### Finding the biaxial strain in the (11-20) plane at which MnSe (NiAs type) reaches a target net spin moment per atom

To locate the biaxial strain in the (11-20) plane at which MnSe (NiAs type) attains a net spin moment per atom of 2.046 μB within 0.006 μB, we performed PBEsol calculations in VASP 6.6.1 at several settings. Within the present set of calculations, the setting can take only the values 0, +1.2, +2.4 and +3.6 %, and values in between are not accessible.

At +2.4 %, the starting point of the search, the result is 2.022 μB. This value is too low, and since a single run does not show which way to go, a second run is made at +3.6 %. It gives 2.050 μB. That is close enough to the target, so the search stops at this point, having taken two runs. An interpolation between the calculated points indicates that the value would equal 2.046 μB at roughly +3.43 %.